**Searching crystals of space group Fdd2 for a target band gap**

Candidates: 10 crystals of space group Fdd2. Wanted: a band gap of 1.99 eV, tolerance 0.10 eV. The band gap is computed candidate by candidate with LAK in VASP. The crystal structures were relaxed beforehand with r2SCAN. The mean atomic mass is already known for every candidate:

| candidate | mean atomic mass (u) |
|---|---|
| P2O5 | 20.3 |
| P2Se5 | 65.3 |
| TiSiGe | 49.5 |
| ZrP2S6 | 38.4 |
| P2S5 | 31.7 |
| Nb3AsP2 | 69.3 |
| HfP2S6 | 48.1 |
| PdPtSi4 | 69.0 |
| TaNb2P3 | 76.6 |
| TiP2S6 | 33.6 |

Among crystals of space group Fdd2, a higher mean atomic mass mostly goes with a smaller band gap. This is known from earlier results. The search uses it to pick candidates. The search starts with TaNb2P3, which gives 0.00 eV. That is too low. Next comes a crystal with a lower mean atomic mass: P2Se5, at 65.3 u. It gives 1.02 eV. The two latest results on a straight line point to a mean atomic mass near 54.6 u. Of the remaining crystals, TiSiGe is closest, with 49.5 u. It gives 0.00 eV. The result for TiSiGe moved away from the target, against the rule of thumb. The mean atomic mass is not all that counts. The search goes on. As the value falls short of the target, the next candidate is chosen with a lower mean atomic mass. This is P2S5 (31.7 u), which yields 1.97 eV. This is the crystal the search was for. The search ends.